## A target maximum zone-centre phonon frequency without LO shift among crystals that contain iridium

We want a crystal among 10 crystals that contain iridium whose maximum zone-centre phonon frequency without LO shift is 204.0 cm⁻¹ to within 9.0 cm⁻¹. Each candidate is calculated separately with PET-OMAD-S in UPET. The candidates and their known mean atomic masses:

```
candidate,structure,mean atomic mass (u)
TiAlCuIr,F-43m,82.65
Al8Cu4AgIr3,Cm,72.16
IrSbS,P2_13,115.35
Ag3Ir3W4Mo2,Pm,152.29
LaIr2Si2,I4/mmm,115.90
IrPb,R-3m,199.71
PtIrSi,half-Heusler,138.46
PtIrSiGe,Pm,122.00
NbAlIr2,P4/mmm,126.08
IrW,Pmma,188.03
```

The choice follows a trend from earlier results for crystals that contain iridium: where the mean atomic mass is higher, the maximum zone-centre phonon frequency without LO shift is mostly lower.

The first candidate is NbAlIr2, with a maximum zone-centre phonon frequency without LO shift of 359.4 cm⁻¹. The value is too high. Moving to a higher mean atomic mass, we take IrW, whose mean atomic mass is 188.03 u, and obtain 182.4 cm⁻¹. Since the value falls short of the target, we pick Ag3Ir3W4Mo2, with a lower mean atomic mass of 152.29 u. Its result is 237.1 cm⁻¹. The search ends without a match. Based on the results so far and the rule guiding the search, the wanted crystal should have a mean atomic mass between 152.29 u and 188.03 u, but none of the untried candidates falls in that range. The closest result was that of IrW, at 182.4 cm⁻¹.